The search concerns HfGeO4 (I4_1/a) and asks which biaxial strain in the (001) plane brings its band gap to 3.58 eV, within 0.03 eV. The answer is obtained from AM05 calculations in SIESTA. Calculations are available only at -1.2, 0, +1.2 and +2.4 %.

The first run, at 0 %, gives 3.94 eV. The value is too high, and one run alone does not indicate the direction of change. A second run at +1.2 % is therefore made, giving 3.77 eV. A linear estimate from the last two runs places the target at about +2.5 %. The run is made at +2.4 %, the nearest available setting, and gives 3.58 eV. The value is thus close enough to the target of 3.58 eV, and the search concludes.